To find the biaxial strain in the (100) plane that brings the volume per atom of Ga6AsP5 (Pmm2) to 21.553 Å³ within 0.030 Å³, a series of MACE-MPA-0 calculations was run in MACE. Calculations are, however, available only at -0.8, 0, +0.8 and +1.6 %, so the answer must be drawn from these settings alone.

A first calculation at 0 % produces 21.311 Å³. It is known that stretching a crystal usually gives it more volume. As the result obtained so far is too low, the search moves accordingly to +1.6 %, where the value is 21.770 Å³.

Drawing a straight line through the two most recent results, one expects the target at roughly +0.84 %. At +0.8 %, the nearest available setting, the value is 21.537 Å³. As this is within the tolerance of the target, the search is complete, having required three runs in all.

The calculations just described are summarised, run by run and in the order performed, in the following table.

| strain (%) | volume per atom (Å³) |
|---|---|
| 0 | 21.311 |
| 1.6 | 21.770 |
| 0.8 | 21.537 |